I am searching 8 crystals that contain oxygen for a band gap of 2.3 eV, within 0.2 eV, calculating one candidate at a time with PBEsol+D3(BJ) in PySCF 2.15.1. Before these runs, the structures were relaxed with PBEsol. For each candidate I already have the mean atomic mass:

```
candidate,structure,mean atomic mass (u)
Sr3SO2,P-3m1,54.5
SiO2,P4_32_12,20.0
Sr3TeO2,P-3m1,70.4
Sr3SeO2,P-3m1,62.3
SiGeO4,P2_1,27.5
CO2,P4_32_12,14.7
MgZnO2,P-6m2,30.4
LaAlO3,cubic perovskite,42.8
```

Earlier results for crystals that contain oxygen show that those with a higher mean atomic mass mostly have a smaller band gap. I use this to choose the next candidate.

For Sr3TeO2, the first candidate, the result is 0.2 eV.

The result is below the target, so I picked Sr3SO2, with a lower mean atomic mass of 54.5 u. Result: 2.3 eV.

That matches 2.3 eV within tolerance, so I have my crystal.